The question is which of 9 films that contain nickel has a maximum atomic spin moment of 3.05 μB, within 0.08 μB. The maximum atomic spin moment is calculated with WC in SIESTA 5.4.2, for one candidate at a time. All structures had first been relaxed with PBEsol. Below, the density of states near the Fermi level of each candidate is given. All values stem from earlier calculations.

| candidate | crystal structure | film | DOS within 0.2 eV of the Fermi level (states/eV per atom) |
|---|---|---|---|
| Fe3NiP2(100) | Pmn2_1 | 7.0 Å | 0.815 |
| FeNi2(110) | I4/mmm | 5.2 Å | 1.183 |
| FeCo2Ni(100) | I-4m2 | 5.2 Å | 1.112 |
| Fe2CoNi(110) | P4/mmm | 6.1 Å | 0.905 |
| CoNi2Cu(110) | Pmm2 | 6.0 Å | 1.246 |
| MnNi(110) | CsCl type | 16.3 Å | 0.645 |
| NiPt2(0001) | CdI2 type | 6.5 Å | 1.453 |
| FeCoNi(100) | I4mm | 4.9 Å | 1.228 |
| Mn2Ni3Pd3(111) | – | 8 Å, Pd at the surface | 1.045 |

Among films that contain nickel, the density of states near the Fermi level and the maximum atomic spin moment mostly move in opposite directions. So a higher density of states near the Fermi level points to a smaller maximum atomic spin moment. This guides the next choice. FeCo2Ni(100) is the first candidate. Its maximum atomic spin moment is 2.94 μB. The result is too low. The next candidate is Fe2CoNi(110), with a lower density of states near the Fermi level of 0.905 states/eV per atom. It gives 2.98 μB. This crystal is the one sought. The search took two runs.